V3Al2N (P4_132): density controlled by biaxial strain in the (001) plane

Question: at which biaxial strain in the (001) plane does the density of V3Al2N (P4_132) reach 4.987 g/cm³, within 0.010 g/cm³? Calculations with r2SCAN in VASP 6.6.1 answer it. Only the settings 0, +1, +2 and +3 % are available for runs.

First run: +3 %, giving 4.917 g/cm³. The result so far is too low. As stretching a crystal usually lowers its density, the search moves to +1 %, which yields 5.051 g/cm³. A linear estimate from the last two runs gives about +2.0 %. The next run uses the nearest setting, +2 %, and gives 4.984 g/cm³. That is within the tolerance. The search stops here, after three runs.